### Biaxial strain in its plane and the mean nearest-neighbour distance of MoSeS (single layer)

This section asks one question. What biaxial strain in its plane gives MoSeS (single layer) a mean nearest-neighbour distance of 2.4679 Å, within 0.0040 Å? Runs with Stillinger-Weber in LAMMPS settle it. The available settings are 0, +1.5, +3 and +6 %. No others can be used.

A first run at 0 % gives 2.4304 Å. The value so far is too low. It is known that stretching a crystal usually moves its atoms apart. The next run therefore used +1.5 % and gave 2.4485 Å.

The last two runs suggest, on a straight line, about +3.1 %. So the next run is at +3 %, the nearest setting. It gives 2.4666 Å. This meets the target of 2.4679 Å within the tolerance. The search ends after three runs.